Screening crystals that contain oxygen by minimum direct gap

Which of 12 crystals that contain oxygen has a minimum direct gap of 5.64 eV, within 0.20 eV? I calculate the minimum direct gap with PBEsol+D3 in GPAW, one candidate at a time. Before these calculations, the structures were relaxed with PBE. Each candidate's mean atomic mass is known beforehand and appears below.

```
candidate,structure,mean atomic mass (u)
GaBiO4,P3_121,57
GaAsO4,P3_121,35
MgZnO2,P3m1,30
Mg2Al3GaO8,C2/m,23
SiO2,C2/c,20
Zn2Al2GaInO8,Pm,36
LuAl2BiO6,R3,53
MgZn2O3,Cm,34
GeSnO4,I4_1md,43
Al2GaInCd2O8,Pm,42
KBiO2,R-3m,70
SiP2O7,P6_3/m,20
```

For crystals that contain oxygen, a higher mean atomic mass has mostly gone with a smaller minimum direct gap in earlier results, and this guided my choice.

Starting with GaAsO4, I obtain a minimum direct gap of 3.12 eV. That is too low, so I take a crystal with a lower mean atomic mass next: SiO2, with 20 u. It gives 5.60 eV. This is the crystal I was looking for.